**Determination of the biaxial strain in the (11-20) plane that yields a prescribed strain normal to the plane in Ti (P6/mmm)**

At which biaxial strain in the (11-20) plane does the strain normal to the plane of Ti (P6/mmm) come to 1.2 %, within 0.1 %? This is determined below with PBEsol in VASP. The settings considered here are restricted to -1.6, -0.8, +0.8 and +1.6 %.

An initial run is made at +1.6 % and results in -1.1 %.

It is known that a crystal that is stretched in a plane usually gets thinner across it. With the current value too low, the calculation was therefore repeated at +0.8 %, which yielded -0.6 %.

A linear estimate from the last two runs places the target near -2.08 %. The closest setting available is -1.6 %, and it yields 1.2 %.

The target is thus reached within the tolerance, and the search was completed after three runs.